### Search over share of Si replaced by Ge for a target longitudinal speed of sound in Si (diamond)

The task for Si (diamond) is to find the share of Si replaced by Ge that brings its longitudinal speed of sound to 8.0 km/s, within 0.2 km/s, using PBE calculations in VASP. Runs can be done at 0, 12.5, 50 and 87.5 % only.

At 0 %, the first calculation returns 8.7 km/s. With the starting run at the edge of the range and its value too high, all remaining candidates lie on one side. Result for 12.5 %: 7.9 km/s. That is within tolerance, so the search stops here. Between the runs, interpolation places the exact target of 8.0 km/s at about 10.9 %.